One at a time, 15 crystals that contain palladium are calculated with vdW-DF3-opt1 in Quantum ESPRESSO until one has a volume per atom of 15.61 Å³, within 0.20 Å³.

The table lists the mean atomic mass of each candidate, which is already known.

| candidate | mean atomic mass (u) |
|---|---|
| TaPd (CsCl type) | 143.69 |
| TaPd (P4/nmm) | 143.69 |
| AlPd7 (Fm-3m) | 96.49 |
| NiPdSn (I4/mmm) | 94.61 |
| PdRuO2 (R-3m) | 59.87 |
| PdIrO2 (R-3m) | 82.66 |
| CoPdO2 (R-3m) | 49.34 |
| InPd5 (P-62m) | 107.82 |
| TaPd (R-3m) | 143.69 |
| Pd2Si (antifluorite) | 80.31 |
| PdRhO2 (R-3m) | 60.33 |
| NiPd2RuSi4 (Pm) | 60.62 |
| CoNiPd2Si4 (Pm) | 55.35 |
| PdTe (NiAs type) | 117.01 |
| Ta2PdO6 (P4_2/mnm) | 62.70 |

Among crystals that contain palladium, a higher mean atomic mass has mostly gone with a larger volume per atom in earlier results. The search uses this as a guide, within crystals that contain palladium.

1. The first candidate is Ta2PdO6, with a volume per atom of 11.97 Å³.
2. That is too low, so next comes a crystal with a higher mean atomic mass: InPd5, at 107.82 u. It gives 15.48 Å³.

Having found the crystal that meets the target, the search stops after two runs.